# A screen of crystals of space group Cmmm by maximum zone-centre phonon frequency without LO shift

Using PBE in the unnamed code, we calculate the maximum zone-centre phonon frequency without LO shift of 13 crystals of space group Cmmm one by one until one reaches 704 cm⁻¹, within 20 cm⁻¹. The following table collects the volume per atom of the candidates from earlier calculations.

| candidate | volume per atom (Å³) |
|---|---|
| SiGeO4 | 8.866 |
| TiSi | 14.598 |
| NaLaZr2O6 | 13.857 |
| TiWO4 | 11.042 |
| WMoSi2Ge2 | 14.517 |
| NbWO4 | 11.625 |
| InPO4 | 10.327 |
| Mg3ZnO4 | 9.756 |
| IrMoO4 | 11.181 |
| TaSeO | 16.794 |
| NbGeO4 | 10.885 |
| NbSi | 15.896 |
| Ba2SrTi3O9 | 12.724 |

To choose among the candidates, we use what earlier results for crystals of space group Cmmm show: a larger volume per atom mostly comes with a lower maximum zone-centre phonon frequency without LO shift.

For InPO4, the first candidate, the calculated maximum zone-centre phonon frequency without LO shift is 820 cm⁻¹. The value is too high. A larger volume per atom should help, so NbWO4 (11.625 Å³) is next. Its result is 658 cm⁻¹. A straight line through the last two results puts the target at a volume per atom of about 11.256 Å³. Of the candidates left, IrMoO4 comes nearest (11.181 Å³), and it gives 662 cm⁻¹. Because this is too low, we try NbGeO4, which has a smaller volume per atom (10.885 Å³), and obtain 702 cm⁻¹. The search ends with this crystal, after four runs.